**Finding the biaxial strain in the (001) plane that gives WMoO6 (Cmcm) a set volume per atom**

Goal: a volume per atom of 13.2 Å³ ± 0.1 Å³ for WMoO6 (Cmcm), by varying the biaxial strain in the (001) plane. Calculations: LDA, SIESTA. Runs are possible only at -4.5, -3, -1.5 and 0 %.

Start at 0 %, which gives 13.6 Å³.

So far the value is too high, and stretching a crystal usually gives it more volume. This points to −3 %, giving 12.9 Å³.

A straight line through the last two runs reaches the target near −1.7 %. The nearest available setting, −1.5 %, gives 13.3 Å³.

The target of 13.2 Å³ is met within the tolerance, and the search stops here.

The runs are listed below in the order in which they were made.

```
strain (%)  volume per atom (Å³)
0                           13.6
−3                          12.9
−1.5                        13.3
```